## Among crystals that contain hafnium, a crystal with the wanted band gap

The question for this entry: which of 13 crystals that contain hafnium has a band gap of 2.56 eV, within 0.10 eV? We calculate the band gap with WC in SIESTA 5.4.2, one candidate at a time. The atomic positions and cell shapes used here were obtained earlier with r2SCAN. Each candidate's mean atomic mass is known in advance and given below.

| candidate | mean atomic mass (u) |
|---|---|
| ZrHf2TiO8 (Cmmm) | 52.0 |
| HfSi2SnO8 (Cm) | 40.1 |
| HfVN2 (P4/mmm) | 64.4 |
| KHf2FeO6 (Amm2) | 54.8 |
| Zr3HfSe8 (C2/m) | 90.3 |
| Zr2HfN3 (P-3m1) | 67.2 |
| Hf6CN5 (C2/m) | 96.1 |
| HfAl4Si2GeO14 (Cm) | 29.1 |
| Zr4Hf2CN5 (C2/m) | 67.0 |
| HfTiN2 (C2/m) | 63.6 |
| Ca3HfSnO7 (I4mm) | 44.1 |
| BaSrHf2O6 (Fm-3m) | 67.8 |
| HfN (rock salt) | 96.2 |

To pick candidates we lean on earlier results for crystals that contain hafnium: those with a higher mean atomic mass mostly have a smaller band gap.

We start with Zr4Hf2CN5, which gives 0.00 eV. Below target, so we go to HfAl4Si2GeO14, whose mean atomic mass is lower at 29.1 u. Result: 3.78 eV. A linear estimate from the last two results points to a mean atomic mass of about 41.3 u. The closest remaining candidate is HfSi2SnO8, at 40.1 u. It gives 2.87 eV. Fitting a straight line to the last two results gives an estimated mean atomic mass of 43.8 u. Ca3HfSnO7, at 44.1 u, is the best match left. It yields 2.95 eV. With Ca3HfSnO7 we went further from the target instead of closer. The mean atomic mass clearly does not decide everything, but we continue. To bring the value down we choose a higher mean atomic mass: ZrHf2TiO8 has 52.0 u and gives 2.50 eV. This is within the tolerance, so the search ends with this crystal after five runs.